**Which of the crystals that contain cobalt has the wanted density of states near the Fermi level**

We search among 12 crystals that contain cobalt for one with a density of states near the Fermi level of 0.752 states/eV per atom within 0.040 states/eV per atom, computing one candidate after the other with WC in SIESTA. All structures were relaxed with PBE before these calculations.

We start from the known mean atomic mass of all candidates:

| candidate | structure | mean atomic mass (u) |
|---|---|---|
| FeCoNiRe | Pmmm | 89.92 |
| Ti3CoPd2Ge3 | Amm2 | 70.36 |
| CoRe2Si | F-43m | 114.86 |
| FeCo2Pt3 | C2/m | 126.49 |
| CoNiSi2As2 | R3m | 53.94 |
| LaCo5 | P6/mmm | 72.26 |
| CoAg | WC type | 83.40 |
| Mn2AlInCo4 | R-3m | 60.93 |
| Co2NiSi6 | I4/mmm | 38.34 |
| Co3Cu5Ru2 | P-6m2 | 69.67 |
| VCo2Pb | Heusler | 94.00 |
| FeCo | CsCl type | 57.39 |

For crystals that contain cobalt, earlier results link a higher mean atomic mass mostly to a higher density of states near the Fermi level. We pick candidates with this in mind.

The search begins with VCo2Pb and obtains 1.048 states/eV per atom.

The result exceeds the target. Next comes LaCo5, whose mean atomic mass is lower at 72.26 u, and it yields 1.658 states/eV per atom.

Contrary to the rule, LaCo5 lands further from the target, so other factors besides the mean atomic mass matter. We continue. We need a lower mean atomic mass and take Co2NiSi6, with 38.34 u. It returns 0.256 states/eV per atom.

A linear estimate from the last two results suggests a mean atomic mass of roughly 50.34 u. The closest remaining candidate is CoNiSi2As2 (53.94 u), which yields 0.449 states/eV per atom.

The value lies below the target, so the next candidate has a higher mean atomic mass: Ti3CoPd2Ge3 at 70.36 u, giving 0.771 states/eV per atom.

This meets the target 0.752 states/eV per atom, so this crystal is the one we look for. The search ends after five runs.